At which share of Ge replaced by Si does the lattice parameter c of Ge (Cmcm) reach 6.2905 Å, within 0.0060 Å? Calculations with Tersoff in LAMMPS answer this. Calculations are available only at the following settings: 0, 25, 50, 87.5 and 100 %.

Starting at 87.5 %, the run gives 6.3029 Å. The result exceeds the target. A second run at 25 %, needed to find the direction, yields 6.4655 Å.

The result moved the wrong way, so the next run is at 100 %, on the other side. It yields 6.2725 Å. The search ends without a match. Settings 87.5 % and 100 % are neighbours, and their results enclose the target of 6.2905 Å, yet both miss the tolerance. Closest is 87.5 % at 6.3029 Å. Linear interpolation places the target near 93 %.